Among 14 films with (110) faces, we seek one with an ionisation energy of 4.566 eV (within 0.100 eV). Candidates are calculated singly, with LDA in SIESTA 5.4.2, until one meets this. The crystal structures had been relaxed beforehand with another method, PBEsol.

Earlier calculations give the band gap for every candidate, as set out in the following table.

```
candidate          crystal structure                     film  band gap (eV)
AgI(110)                   rock salt                    8.5 Å           1.06
Y2Si2O7(110)                    C2/m                   10.7 Å           4.29
Mg2HgSi3N6(110)                    –  10 Å, Hg at the surface           2.25
Cs2Ga2Br3Cl3(110)               Fmm2                   15.0 Å           0.94
GaAlN2(110)                   P4/mmm                    6.2 Å           0.29
InP(110)                 zinc blende                   16.7 Å           1.03
SiO2(110)                     C222_1                   13.1 Å           1.47
Na2PS3(110)                     C2/m                    5.6 Å           2.87
InSb(110)                zinc blende                   13.8 Å           0.51
BeTe(110)                zinc blende                   11.9 Å           1.72
MgF2(110)                          –   10 Å, F at the surface           5.66
InCuSe2(110)                   I-42d                    6.1 Å           0.67
RbAuO(110)                    I4/mmm                   14.0 Å           1.54
CsKSiF6(110)                   F-43m                    6.1 Å           7.11
```

The choice is guided by earlier results for films with (110) faces, in which those with a larger band gap mostly have a higher ionisation energy as well. Starting with InP(110), we obtain an ionisation energy of 5.203 eV. The result is above the target. We therefore move to a smaller band gap and take GaAlN2(110) (0.29 eV), which gives 4.627 eV. The result fits the target, so this is the crystal in question. In all, two runs were made.